To find a crystal among 13 crystals of space group R-3m that contain sulfur whose volume per atom equals 27.7 Å³ within 0.4 Å³, we calculated the volume per atom candidate by candidate using PBEsol in SIESTA. For all candidates, the mean atomic mass is available in advance and is summarized below.

| candidate | mean atomic mass (u) |
|---|---|
| KYS2 | 48 |
| YAuS2 | 87 |
| Cd4SnSe3S2 | 87 |
| LiInS2 | 46 |
| NaCrS2 | 35 |
| KLuS2 | 70 |
| YTlS2 | 89 |
| CdPbS2 | 96 |
| SnPb4Se3S2 | 125 |
| Sn7Se5S2 | 92 |
| Pb5Se3S2 | 134 |
| Sn2TeS3 | 77 |
| Co3Sn2S2 | 68 |

Among crystals of space group R-3m that contain sulfur, earlier results indicate that a higher mean atomic mass is mostly accompanied by a larger volume per atom. This relation was used to select the next candidate.

For the first candidate, CdPbS2, we obtain a volume per atom of 22.6 Å³. This is below the target, so we turned to a crystal with a higher mean atomic mass, namely Pb5Se3S2 (134 u), which gives 27.8 Å³. The crystal thus meets the target of 27.7 Å³ within the tolerance and is the one the search was aimed at.